To find a crystal with an ionisation energy of 2.888 eV, within 0.100 eV, among 9 films with (100) faces, we calculate the ionisation energy of the candidates one by one, with PBE in the unnamed plane-wave code. Before choosing, we list the mean nearest-neighbour distance of each candidate, which earlier calculations have already provided.

| candidate | crystal structure | film | mean nearest-neighbour distance (Å) |
|---|---|---|---|
| TiSiO4(100) | Cmmm | 15.7 Å | 1.80 |
| Zn2CdO3(100) | Cmc2_1 | 10.2 Å | 1.98 |
| La4S3N2(100) | Pnnm | 13.6 Å | 2.50 |
| SrCu2O3(100) | Pmmn | 8.0 Å | 1.99 |
| Ca4P2O(100) | I4/mmm | 11.3 Å | 2.52 |
| ZnSiO3(100) | C2/m | 19.9 Å | 1.80 |
| Si2SO3(100) | – | 8 Å, S at the surface | 1.83 |
| Al2BN3(100) | Cmc2_1 | 13.4 Å | 1.69 |
| Na3BiO4(100) | I-42m | 13.1 Å | 2.12 |

Among films with (100) faces, a larger mean nearest-neighbour distance has mostly gone with a lower ionisation energy in earlier results. We use this to decide which candidate to try.

1. First we calculate TiSiO4(100) and obtain 7.467 eV.
2. Since the value is too high, we pick a candidate with a larger mean nearest-neighbour distance. That is La4S3N2(100), at 2.50 Å, which yields 2.958 eV.

That matches the target of 2.888 eV, so this crystal is the one sought.